# Maximum zone-centre phonon frequency without LO shift across crystals that contain hafnium: finding a match to the target

Out of 13 crystals that contain hafnium, which one has a maximum zone-centre phonon frequency without LO shift of 297.59 cm⁻¹ within 20.00 cm⁻¹? Candidates are calculated one at a time with PBE in CP2K to answer this.

Each candidate comes with a known mean atomic mass, listed here.

```
candidate     structure  mean atomic mass (u)
Sr2HfTiO6          I4/m                    50
SrHfC4             C2/m                    52
HfPtSi     half-Heusler                   134
HfGeO4           P2_1/m                    53
HfAl            WC type                   103
HfNiGe     half-Heusler                   103
Hf2Si2SeS          P4mm                    87
ZrHfN2           P4/mmm                    74
HfSiSe           P4/nmm                    95
HfSi4C5           I-4m2                    35
HfRu2Ge          P4/mmm                   113
Zr2HfTiO8          Immm                    45
HfVSi2             Pmmm                    71
```

In earlier results for crystals that contain hafnium, those with a higher mean atomic mass have mostly had a lower maximum zone-centre phonon frequency without LO shift, and this guides the choice here. The first candidate is HfSiSe, and its maximum zone-centre phonon frequency without LO shift comes out at 334.03 cm⁻¹. That is too high, so the next candidate should have a mean atomic mass that is higher: HfAl, with 103 u. It gives 292.28 cm⁻¹. This crystal fits the requirement, so no further candidates need to be checked.